# Which of the crystals that contain zirconium has the wanted formation energy?

We search 14 crystals that contain zirconium for a crystal whose formation energy is -3.0079 eV/atom to within 0.1000 eV/atom. Each candidate is calculated separately with PBE, using GPAW. For each candidate, the mean nearest-neighbour distance is available from earlier calculations:

```
candidate        structure  mean nearest-neighbour distance (Å)
Zr2HfMoO8            P-4m2                               2.0952
KZrCuS3               Cmcm                               2.5055
Sr4ZrHfTi2O12       I4/mmm                               2.1646
CaZrRh6Si4          P6/mmm                               2.5418
ZrMoN2                Pnnm                               2.2396
Zr2HfTiSi4              Pm                               2.5758
ZrHf2Ti2N5              Cm                               2.1921
Zr2SiC                Pmmn                               2.3752
ZrAl2          cubic Laves                               2.8124
ZrZnP                P-62m                               2.5500
ZrCo6Ge6            P6/mmm                               2.4579
ZrHfVO6               P3m1                               2.1186
ZrTi2Pb3O9            Cmm2                               2.0181
ZrAl2PbO6           P4/mmm                               2.0070
```

We can use a trend from earlier results for crystals that contain zirconium: those with a larger mean nearest-neighbour distance mostly show a higher formation energy.

First, ZrHfVO6 is calculated, with a result of -2.8809 eV/atom. Because the last result is too high, the next choice is Zr2HfMoO8, a crystal with a smaller mean nearest-neighbour distance (2.0952 Å). It gives -2.9410 eV/atom. The result is within the tolerance, so this is the crystal we were looking for.